For MgPb4Te2Se3 (Cm), I searched for the share of Pb replaced by Sn that brings the volume per atom to 29.75 Å³ ± 0.09 Å³. All runs used PBE in VASP. Only the settings 0, 25, 50, 75 and 100 % are open to me for calculations.

I started at 100 % and obtained 28.94 Å³.

Because the first result was too low at the extreme setting, only one side of the range is left to search. I took 75 % next and obtained 29.47 Å³.

The last step went the right way but not far enough, so I ran 50 % next. It gave 29.80 Å³.

The result lies within the tolerance of the target, so no further runs are needed.

Interpolating between the runs, exactly 29.75 Å³ would be reached at about 53.8 %.